Which of 13 crystals that contain iron has a net spin moment per atom of 1.182 μB, to within 0.070 μB? To answer this, the net spin moment per atom is calculated for one candidate at a time, with PBEsol in VASP. All structures had first been relaxed with PBE, and the calculations were then done on them. Previous calculations provide the density of states near the Fermi level of each candidate, and the table below gathers them together.

```
candidate     structure  DOS within 0.2 eV of the Fermi level (states/eV per atom)
Sc2FeRuO6            R3                                                       0.58
Fe3Ge        Cu3Au type                                                       0.77
FeRh          CsCl type                                                       1.03
LiFeO2              R3m                                                       0.74
Cr3Fe3Sn2         P-6m2                                                       0.73
Fe2Co2Au3Pt        P4mm                                                       0.61
SrFe2SnO6        P4/mmm                                                       0.32
FeSi          NiAs type                                                       0.76
Fe3Co2Ni         P4/mmm                                                       1.10
SrFeNO2          P4/mmm                                                       0.45
MnFePd5Pt          Pmmm                                                       0.78
MnFeCo6           Fm-3m                                                       1.51
Fe2CoAg            Pmmm                                                       0.77
```

Earlier results for crystals that contain iron show that those with a higher density of states near the Fermi level mostly have a larger net spin moment per atom. This guides the choice of the next candidate.

1. The search begins with SrFeNO2, for which the calculation gives 0.429 μB.
2. As the result lies below the target, the next choice is Fe3Ge, with a higher density of states near the Fermi level of 0.77 states/eV per atom. It gives 1.590 μB.
3. From the last two results, a straight line suggests a density of states near the Fermi level of about 0.66 states/eV per atom. The remaining candidate closest to this is Fe2Co2Au3Pt (0.61 states/eV per atom), giving 1.230 μB.

This meets the target: Fe2Co2Au3Pt gives 1.230 μB, found after three runs.